We calculate the density of AlGaIn2N4 (P3m1) with PBEsol in Quantum ESPRESSO 7.5 at several values of the biaxial strain in the (0001) plane until it equals 6.01 g/cm³ within 0.01 g/cm³. The search is restricted to the settings -1, -0.5, 0, +0.5 and +1 %.

The run at 0 % comes out at 6.05 g/cm³.

The value is too high. Since stretching a crystal usually lowers its density, the next setting is +1 %, which gives 5.97 g/cm³.

The last two runs, joined by a straight line, point to about +0.50 %. At +0.5 %, the closest available, the result is 6.01 g/cm³.

This lies within the tolerance. Done after three runs.